Calculations with PBE, run in Quantum ESPRESSO 7.5, are used to find the strain along [100] under uniaxial stress that brings the density of La2CoO4 (I4/mmm) to 7.10 g/cm³, allowing 0.01 g/cm³ either way. Any answer has to come from a short list, since runs are available at -2, -1, 0, +1 and +2 % and nowhere in between.

Starting at 0 %, we obtain 7.04 g/cm³. So far the value is too low. Since stretching a crystal usually lowers its density, the next setting to try is -1 %, which gives 7.07 g/cm³. A linear estimate from the last two runs points to roughly -2.0 %, so the next run is at -2 %, the nearest available, giving 7.10 g/cm³. That settles it: -2 % gives 7.10 g/cm³, close enough to 7.10 g/cm³, after three runs.